The volume per atom of crystals that contain lithium and the choice of a candidate

Here the task is to find, among 13 crystals that contain lithium, a crystal with a volume per atom of 15.961 Å³, within 0.500 Å³. The volume per atom is calculated in UPET 0.3.1 with PET-MAD-S 1.6, candidate by candidate.

The following table gives the known mean atomic mass of every candidate.

```
candidate          structure  mean atomic mass (u)
LiCu3                 I4/mmm                  49.4
SrLiAlF6                P312                  26.2
LiWO3       cubic perovskite                  47.8
LiHF2                   R-3m                  11.5
LiIn2TlC2              P-6m2                  77.5
RbLiNb2Se6               R32                  75.2
RbNaLi2O2             Pmn2_1                  25.7
LiAsSe2                   Cc                  60.0
LiAgSb2F12              R-3m                  36.6
Li2La                 P6/mmm                  50.9
LiAg5Pb2                  Pm                 120.1
LiAl                   Fd-3m                  17.0
Li2InAg                F-43m                  59.1
```

The choice of candidates rests on earlier results for crystals that contain lithium: in these, a higher mean atomic mass usually comes with a larger volume per atom.

The search starts with LiAsSe2, which gives 22.759 Å³. The result is too high. The next candidate therefore has a lower mean atomic mass: RbNaLi2O2, at 25.7 u, which gives 15.554 Å³. This crystal is therefore the one sought, and the search ends.